Which of the crystals of space group P-6m2 comes closest to the wanted density of states near the Fermi level

The question here is which of 12 crystals of space group P-6m2 has a density of states near the Fermi level of 0.54 states/eV per atom, within 0.03 states/eV per atom, where the density of states near the Fermi level is calculated with PBE in SIESTA one candidate at a time. We start from the mean nearest-neighbour distance of each candidate, which earlier calculations provide, as shown in the following table.

```
candidate  mean nearest-neighbour distance (Å)
Ta2MoN3                                 2.2197
Nb2WCN2                                 2.2017
CuPd2Sn                                 2.6511
AlSn3                                   3.1330
NbMo2CN2                                2.1996
Mn6NiIr                                 2.4340
NiIr5                                   2.6625
Ti2SeS                                  2.5280
AlGaSbN                                 2.5076
TiTaCu2                                 2.7543
LaPtSb                                  2.9164
TiNb2N3                                 2.2039
```

For crystals of space group P-6m2, earlier results suggest that the mean nearest-neighbour distance and the density of states near the Fermi level mostly rise together, so those with a larger mean nearest-neighbour distance tend to have a higher density of states near the Fermi level. This guides the choice. The first candidate is TiTaCu2, and its density of states near the Fermi level comes out as 1.01 states/eV per atom. That is too high, so a crystal with a smaller mean nearest-neighbour distance is next: TiNb2N3, whose mean nearest-neighbour distance is 2.2039 Å. It gives 0.42 states/eV per atom. The linear estimate from the last two results is a mean nearest-neighbour distance of about 2.3158 Å, so we take Ta2MoN3, whose mean nearest-neighbour distance of 2.2197 Å is nearest among those left. It gives 0.40 states/eV per atom. The value for Ta2MoN3 moved against the expected direction, so the mean nearest-neighbour distance is not all that counts here. We proceed with the remaining candidates. Because the result is too low, we choose AlGaSbN next, whose mean nearest-neighbour distance of 2.5076 Å is larger. Its value is 0.52 states/eV per atom. This crystal therefore fulfils the search, which ends after four runs.